# The biaxial strain in the (0001) plane at which ZrSiC2 (R3m) has the wanted mean nearest-neighbour distance

Which biaxial strain in the (0001) plane puts the mean nearest-neighbour distance of ZrSiC2 (R3m) at 1.988 Å, within 0.002 Å? Calculations with PBE in VASP settle it. Runs are only available at 0, +1.5, +3 and +4.5 %.

First run at 0 %, result 1.983 Å.

So far the result is too low. Because stretching a crystal usually moves its atoms apart, the setting moves to +1.5 %, which gives 1.991 Å.

0 % and +1.5 % sit next to each other and their results straddle 1.988 Å, but both fall outside the tolerance. The nearer one is +1.5 %, at 1.991 Å. A linear estimate between them gives roughly +0.9 %.